At which share of Ti replaced by Si does the density of TiO2 (P4_2/mnm) reach 4.170 g/cm³, within 0.008 g/cm³? Calculations with rigid-ion Morse in LAMMPS answer this. Runs are possible only at 0, 25, 50 and 75 %.

First run: 50 %, giving 4.109 g/cm³. With the value below target and no direction yet known, a run at 75 % follows and yields 4.055 g/cm³. From the last two results, a straight line suggests roughly 22 %. The nearest choice is 25 %, which gives 4.174 g/cm³. This falls within the tolerance, so the search for 4.170 g/cm³ ends with three runs.